We look for the pressure that brings the volume per atom of Ga2TeS (P4/mmm) to 21.55 Å³, within 0.07 Å³, using r2SCAN calculations in VASP 6.6.1. Only the settings 0, 1, 2, 3 and 4 GPa are available for calculation.

A first calculation at 3 GPa yields 20.84 Å³. The current value is too low. It is known that pressure lowers the volume per atom, so the search shifts to 2 GPa and finds 21.11 Å³. Fitting a straight line to the last two runs, we expect the target at about 0.4 GPa. The run at 0 GPa, the nearest setting, returns 21.74 Å³. A linear estimate places the target around 0.6 GPa. We take the nearest setting, 1 GPa, and obtain 21.41 Å³. The target of 21.55 Å³ falls in the gap between neighbouring settings 0 GPa and 1 GPa, and both results miss it by more than the tolerance. The search therefore settles on the nearer one, 1 GPa, with 21.41 Å³, and notes that a straight line between the two results meets the target at about 0.6 GPa.